Among 15 crystals that contain aluminium, the aim is to find one whose shear modulus is 49.60 GPa, within 4.00 GPa. Each candidate is calculated in turn with PET-OMat-S using UPET 0.3.1. The candidates and their formation energy, as found in earlier calculations, are as follows.

| candidate | structure | formation energy (eV/atom) |
|---|---|---|
| ScAl2In2N5 | C2/m | -0.648 |
| Sc5AlInN7 | Cm | -1.488 |
| AlCo2Ag3 | P2/m | 0.184 |
| ScAl2InN4 | P2/m | -0.944 |
| YScAlN3 | C2/m | -1.503 |
| Al2NiCu5 | Pn-3m | -0.221 |
| Al2CuPt | P4mm | -0.372 |
| AlGa2As2P | P3m1 | -0.407 |
| Al2CoNi2Pt | P4mm | -0.437 |
| Al3SbAsP | C222_1 | -0.377 |
| Sc7AlN8 | P2/m | -1.841 |
| AlFe6Si | R-3m | -0.252 |
| Li2AlInSeS3 | P1 | -1.091 |
| Al5GaN6 | P31m | -1.308 |
| TiAlPdAs | Pmn2_1 | -0.513 |

For crystals that contain aluminium, earlier results suggest that the shear modulus is mostly lower where the formation energy is higher. The choice of candidates follows this trend. The calculation for Al2NiCu5, the first candidate, gives 39.24 GPa. The value falls short of the target. Next is Al2CuPt, which has a lower formation energy (-0.372 eV/atom), and it gives 29.22 GPa. This step, to Al2CuPt, went against the rule of thumb and away from the target. The formation energy is therefore not everything, and the search continues. Since the value is too low, the search turns to a lower formation energy, choosing ScAl2In2N5 (-0.648 eV/atom). It gives 115.15 GPa. A straight line through the last two results puts the target at a formation energy of about -0.437 eV/atom. Among the crystals left, Al2CoNi2Pt comes nearest, at -0.437 eV/atom, and gives 52.20 GPa. That matches the target of 49.60 GPa, and the search stops with this crystal.